This section finds the pressure that gives W3MoO12 (I4mm) a mean nearest-neighbour distance of 1.8046 Å, within 0.0008 Å. All runs used PET-MAD-S 1.6 as implemented in UPET 0.3.1. Only 0, 3, 6 and 12 GPa are available as settings for the runs.

Starting at 6 GPa, we obtain 1.8005 Å.

It is known that pressure usually brings the atoms closer together. The result so far was too low, so the next setting was 3 GPa. This gave 1.8043 Å. At 3 GPa, the value of 1.8043 Å meets the target of 1.8046 Å.